The question was which of these 11 crystals that contain nickel has a volume per atom of 11.69 Å³, give or take 0.20 Å³. I ran the candidates one by one with PBEsol in SIESTA.

For guidance I used the mean atomic mass, which is known for all of them:

| candidate | mean atomic mass (u) |
|---|---|
| TiCo2NiSi2 (Pmn2_1) | 47 |
| NbNiSi2Ge2 (F222) | 59 |
| In3Ni2Pd (Cmmm) | 95 |
| NiRuSiGe (P2_1/m) | 65 |
| ZrNi2 (cubic Laves) | 70 |
| HfGaNi2As (I4mm) | 88 |
| MgNiSb (half-Heusler) | 68 |
| ZnNiSe2 (R-3m) | 71 |
| TaNbNiMo3 (Cmm2) | 103 |
| InNi3N (Pm-3m) | 61 |
| NiAg2Pd (Pmmm) | 95 |

Earlier results help here. For crystals that contain nickel, those with a higher mean atomic mass mostly show a larger volume per atom. So the mean atomic mass guides the search.

First up was NbNiSi2Ge2. The result was 14.47 Å³. Too high. Next was TiCo2NiSi2, with a lower mean atomic mass of 47 u. The result was 11.79 Å³. This one fits, so I stopped here.